Calculations with PBEsol in Quantum ESPRESSO are used to identify which of 8 films with (10-10) faces that contain arsenic reaches a work function of 3.71 eV, within 0.05 eV. The candidates are treated one at a time.

Each candidate's mean nearest-neighbour distance is known from earlier work of this kind and is shown in the following table.

| candidate | crystal structure | film | mean nearest-neighbour distance (Å) |
|---|---|---|---|
| CrPdSbAs(10-10) | – | 7 Å, As at the surface | 2.56 |
| NbMoAs2(10-10) | P-3m1 | 14.4 Å | 2.52 |
| Zr4AsN3(10-10) | – | 11 Å, As at the surface | 2.34 |
| Zr3AsN2(10-10) | – | 8 Å, As at the surface | 2.34 |
| Mo3AsC2(10-10) | – | 8 Å, As at the surface | 2.19 |
| KSnAs(10-10) | P6_3mc | 10.7 Å | 2.87 |
| Ta3Mo3As2N4(10-10) | – | 7 Å, As at the surface | 2.21 |
| ZrRuAs(10-10) | P-62m | 22.7 Å | 2.58 |

Among films with (10-10) faces that contain arsenic, previous calculations indicate that a larger mean nearest-neighbour distance usually goes with a smaller work function. This trend informs which candidate to examine next.

Calculated first, Ta3Mo3As2N4(10-10) has a work function of 4.89 eV.

Too high, then. Moving to a larger mean nearest-neighbour distance leads to ZrRuAs(10-10) (2.58 Å), for which the calculation returns 3.73 eV.

With this value close to 3.71 eV, the search has found its crystal after two runs.